## Share of C replaced by Ge needed for a target volume per atom in C (diamond)

The question is which share of C replaced by Ge brings the volume per atom of C (diamond) to 5.1 Å³, within 0.8 Å³. It is answered with LDA in CP2K 2026.2. The data set covers 0, 25, 50, 87.5 and 100 % and no other settings.

At 50 %, the first run gives 11.4 Å³. This is above the target, and the direction is not yet known. The next run is at 100 % and gives 21.9 Å³. By a straight line through the last two points, the target lies at about 20 %. Nearest setting: 25 %. Result: 8.3 Å³. Drawing a straight line through the last two results puts the target near 7 %. The closest setting we can use is 0 %. The result is 5.5 Å³. This is close enough to 5.1 Å³. The search is complete.